At which pressure does the mean nearest-neighbour distance of ZnO (wurtzite) come to 1.960 Å, within 0.002 Å? Calculations with PET-OMAD-S, run in UPET 0.3.1, are used to find out. Runs can be carried out at 0, 2, 4 and 8 GPa, and nowhere in between.

The search begins at 4 GPa, which gives 1.953 Å.

At this stage the result is too low. It is known that pressure usually brings the atoms closer together, so the search moved to 2 GPa, which gave 1.961 Å.

As this is within the tolerance around the target, the search ends.

By interpolation, a value of exactly 1.960 Å corresponds to about 2.25 GPa.